The pressure at which the mean nearest-neighbour distance of SrF2 (fluorite) reaches 2.4360 Å, within 0.0050 Å, was determined from PET-OMAD-S calculations performed with UPET. The search is limited to the values 0, 3, 6 and 12 GPa, at which calculations can be performed.

The first calculation, performed at 0 GPa, yielded 2.4929 Å. The value obtained so far was too high. Since pressure usually brings the atoms closer together, the search moved to 3 GPa, which gave 2.4617 Å. The target is reached at about 5.5 GPa according to a straight line through the last two results. At 6 GPa, the closest available setting, 2.4343 Å was found. This result agrees with the target within the tolerance, so that no further runs were required.